## Locating a prescribed volume per atom within crystals that contain titanium

The aim is to find, among 13 crystals that contain titanium, one with a volume per atom of 16.2 Å³, within 0.4 Å³. Candidates are calculated one after the other with MACE-MPA-0 in MACE 0.3.16.

The candidates and their known mean atomic masses:

| candidate | structure | mean atomic mass (u) |
|---|---|---|
| Ti2Mo2CN | I-4m2 | 52 |
| Ti2Nb2MoC5 | R-3m | 44 |
| ZrTiO4 | P2_1/c | 34 |
| Ba2CaTi3O9 | Cmm2 | 40 |
| TiC3O8 | C2/m | 18 |
| TiSn3Te4S4 | C2/m | 87 |
| HfTi3O8 | C222 | 38 |
| Ti6AlSiC4 | P-6m2 | 33 |
| Ti2PdPtSi2 | Pmn2_1 | 76 |
| Zr2HfTiSi8 | Amm2 | 53 |
| KTi2PC | P4mm | 36 |
| TiGe | P4/nmm | 60 |
| Ti4In2CN | P-3m1 | 56 |

The search is guided by earlier results for crystals that contain titanium, in which a higher mean atomic mass mostly came with a larger volume per atom.

The search starts with Ti2Mo2CN, which gives 13.1 Å³.

Too low. A crystal with a higher mean atomic mass is chosen, TiGe (60 u), and gives 16.4 Å³.

The search ends with this crystal.